At which strain along [11-20] under uniaxial stress does the mean nearest-neighbour distance of GaInSb2 (P3m1) come to 2.6893 Å? We accept results within 0.0010 Å. The calculations use PBEsol in VASP 6.6.1. Only the following settings are possible for the runs: -3.6, -2.4, -1.2 and 0 %.

The first run is at 0 %. It gives 2.6982 Å. It is known that stretching a crystal usually moves its atoms apart. The current value is too high, so the next setting was -2.4 %. This run gave 2.6874 Å. The results at -2.4 % and 0 % are on either side of the target. We try -1.2 %, which lies between them. This gives 2.6929 Å. Between -2.4 % and -1.2 % there is no other setting. The target of 2.6893 Å lies between their results, but neither is within the tolerance. The closest is -2.4 %, with 2.6874 Å. A linear estimate gives about -2.0 %.